## The lattice parameter a of TaCr2 (P6_3/mmc) as a function of pressure, with a search for a target value

For TaCr2 (P6_3/mmc), I want the pressure that puts the lattice parameter a at 4.811 Å, within 0.005 Å. The runs use PBEsol in the unnamed plane-wave code. I could only run the calculations at 0, 5, 10, 15 and 20 GPa.

At 0 GPa, the first result is 4.839 Å. So far the result is too high, and pressure usually shortens the lattice parameters. I therefore tried 5 GPa next and got 4.809 Å. This falls within the tolerance, so I ended the search.